The aim is an in-plane stress of -8.887 GPa for Sr2HfRuO6 (C2/m), within 0.800 GPa. The biaxial strain in the (100) plane required is searched for with PBE in SIESTA 5.4.2. Calculations are available for -2, -1, +1 and +2 % only.

The first calculation, at -1 %, results in -4.059 GPa. It is known that more stretching needs more tensile stress. As the current value is too high, -2 % is run next and gives -8.517 GPa. This meets the target: at -2 %, -8.517 GPa is obtained, after two runs in all.